Calculations with PBE in Quantum ESPRESSO 7.5, carried out for one candidate at a time, are used to find which of 16 point defects in crystals that contain germanium has a maximum gap near the Fermi level of 0.71 eV within 0.10 eV. The change in volume per atom of every candidate is known from earlier calculations and is given in the following table.

```
candidate,crystal structure,defect,change in volume (%)
Mg2SiGeN4,Pc,"Bi-doped, cell of 32 atoms",5.458
SiGeN2O,Cm,"S-doped, cell of 30 atoms",2.526
TiPtGe,half-Heusler,"Au-doped, cell of 24 atoms",0.863
Si3Ge3N8,R-3m,"Sb-doped, cell of 28 atoms",5.425
TiGeO4,P-42_1m,"Sc-doped, cell of 24 atoms",2.157
Si5Ge,P3m1,"P-doped, cell of 36 atoms",-0.729
Al4GeO8,C2/m,12.5% Zn,2.002
SiGe3O8,P2/m,6.25% N,0.924
SiGe5N8,Pm,"C-doped, cell of 28 atoms",1.091
GeSnO4,P2_1/c,25% In,1.135
Hf2NiPtGe2,P-4m2,"Ag-doped, cell of 24 atoms",2.296
Y2SiGeO7,Cm,"Cl-doped, cell of 33 atoms",2.594
Si5GeN8,Pm,"S-doped, cell of 28 atoms",4.913
Si6GeC5,P31m,"P-doped, cell of 36 atoms",0.203
Si3GeO8,P2/m,16.7% B,1.659
Mg2GeSnO6,R3,"Bi-doped, cell of 40 atoms",1.455
```

The choice of candidates rests on a trend seen in earlier results for point defects in crystals that contain germanium, where a larger change in volume per atom mostly comes with a larger maximum gap near the Fermi level.

Calculated first, S-doped Si5GeN8 has a maximum gap near the Fermi level of 1.80 eV. Since the result is too high, S-doped SiGeN2O is chosen next for its smaller change in volume per atom (2.526 %). Its calculation yields 2.35 eV. For S-doped SiGeN2O, the value departs from the target rather than approaching it. The change in volume per atom thus accounts for only part of the variation, and further candidates are needed. As the result exceeds the target, the next candidate has a smaller change in volume per atom. This is P-doped Si5Ge, at -0.729 %, which gives 0.32 eV. A linear estimate from the last two results puts the target near a change in volume per atom of -0.104 %. The nearest remaining candidate is P-doped Si6GeC5, at 0.203 %, which yields 0.68 eV. This crystal thus meets the target of 0.71 eV within the tolerance and ends the search after four runs.